Among 10 films that contain oxygen, a crystal with a band gap of 2.380 eV (tolerance 0.200 eV) is sought. Each candidate is calculated separately with LDA in SIESTA. For each candidate, the mean nearest-neighbour distance from earlier calculations is as follows.

```json
[
  {"candidate": "WO2(100)", "crystal structure": "rutile", "film": "7.4 Å", "mean nearest-neighbour distance (Å)": 1.93},
  {"candidate": "TaVO5(010)", "crystal structure": "P2_1/m", "film": "5.6 Å", "mean nearest-neighbour distance (Å)": 1.76},
  {"candidate": "HfTiO4(100)", "crystal structure": "I-4m2", "film": "9.7 Å", "mean nearest-neighbour distance (Å)": 1.91},
  {"candidate": "YPO4(100)", "crystal structure": "–", "film": "10 Å, O at the surface", "mean nearest-neighbour distance (Å)": 1.66},
  {"candidate": "NbO(110)", "crystal structure": "Pm-3m", "film": "6.9 Å", "mean nearest-neighbour distance (Å)": 1.98},
  {"candidate": "HfWO4(100)", "crystal structure": "P4/nmm", "film": "5.3 Å", "mean nearest-neighbour distance (Å)": 2.05},
  {"candidate": "GeO2(0001)", "crystal structure": "P3_121", "film": "7.5 Å", "mean nearest-neighbour distance (Å)": 1.77},
  {"candidate": "ZrTiO4(001)", "crystal structure": "I4_1/a", "film": "7.8 Å", "mean nearest-neighbour distance (Å)": 1.87},
  {"candidate": "ZnSiO3(100)", "crystal structure": "C2/m", "film": "5.9 Å", "mean nearest-neighbour distance (Å)": 1.79},
  {"candidate": "HfSiO4(110)", "crystal structure": "I4_1/amd", "film": "9.3 Å", "mean nearest-neighbour distance (Å)": 1.71}
]
```

For films that contain oxygen, earlier results indicate that mean nearest-neighbour distance and band gap mostly move in opposite directions: a larger mean nearest-neighbour distance goes with a smaller band gap. This relation is used to select candidates.

Candidate 1: NbO(110). Calculated band gap: 0.000 eV.

To raise the result, ZnSiO3(100) is chosen, whose mean nearest-neighbour distance is smaller (1.79 Å). Its value is 2.999 eV.

From a linear estimate, the target corresponds to a mean nearest-neighbour distance near 1.83 Å. ZrTiO4(001), with 1.87 Å, is the nearest remaining choice and gives 3.121 eV.

The outcome for ZrTiO4(001) does not follow the rule of thumb, so mean nearest-neighbour distance cannot be the only relevant quantity. The search continues with the remaining candidates. To lower the result, WO2(100) is chosen, whose mean nearest-neighbour distance is larger (1.93 Å). Its value is 0.000 eV.

Linear estimate: target at mean nearest-neighbour distance ≈ 1.88 Å. Nearest remaining candidate: HfTiO4(100), mean nearest-neighbour distance 1.91 Å. Result: 2.312 eV.

This crystal is the one sought, and the search ends.